Which of 8 sulfur-doped crystals has a maximum gap near the Fermi level of 2.6 eV, within 0.1 eV? The maximum gap near the Fermi level is calculated with LDA in Quantum ESPRESSO, one candidate at a time. For each candidate, the change in volume per atom is already known from previous calculations:

| candidate | crystal structure | defect | change in volume (%) |
|---|---|---|---|
| HfSn3O8 | C2/m | S-doped, cell of 24 atoms | 3.742 |
| Si3N4 | P6_3/m | S-doped, cell of 28 atoms | 4.653 |
| AlGaIn2O6 | P-6m2 | S-doped, cell of 40 atoms | 3.076 |
| BaCaCl2F2 | P4mm | S-doped, cell of 24 atoms | 7.278 |
| Si3Ge3N8 | Pm | S-doped, cell of 28 atoms | 0.548 |
| GaAl3N4 | P3m1 | S-doped, cell of 32 atoms | 4.351 |
| ScAlInN3 | P3m1 | S-doped, cell of 24 atoms | 4.877 |
| Al2AsP | P-4m2 | S-doped, cell of 32 atoms | -1.246 |

The choice of candidates is guided by a trend seen in earlier results for sulfur-doped crystals, in which a larger change in volume per atom is mostly accompanied by a larger maximum gap near the Fermi level. Calculated first, S-doped Si3Ge3N8 has a maximum gap near the Fermi level of 1.8 eV. With the value below the target, S-doped HfSn3O8 is chosen for its larger change in volume per atom of 3.742 %. Its result is 2.0 eV. Too low, then. Moving to a larger change in volume per atom leads to S-doped BaCaCl2F2 (7.278 %), for which the calculation returns 2.7 eV. This crystal fulfils the requirement, and no further candidates need to be examined.